# Determination of the biaxial strain in the (10-10) plane that gives ZnTe (P6_422) a prescribed minimum direct gap

For ZnTe (P6_422), the biaxial strain in the (10-10) plane is sought at which the minimum direct gap equals 0.37 eV, within 0.01 eV. Calculations with PBEsol, carried out in VASP, provide the answer. It should be understood that results can be obtained solely at -3, -2, -1 and 0 %.

At −2 %, the starting point, the result is 0.41 eV.

As the result is too high and its dependence on the setting is not yet known, a second run is carried out at −3 %. The value obtained is 0.36 eV. It agrees with the target of 0.37 eV within the tolerance, which concludes the search.